At which isotropic strain does the band gap of SiC (wurtzite) come to 2.01 eV, within 0.01 eV? Runs with PBEsol in the unnamed code were made to find out. No runs were possible between or beyond the listed settings, which were -3, -1.8, -1.2, -0.6 and 0 %.

The run at −3 % came first and gave 1.95 eV.

With the first run already at the end of the available settings and its result too low, only one side was left to search. The run at −1.2 % followed and gave 2.06 eV.

A straight line through the last two runs reached the target at about −2.02 %. The nearest setting available, −1.8 %, gave 2.02 eV.

The value lay within the tolerance, which ended the search.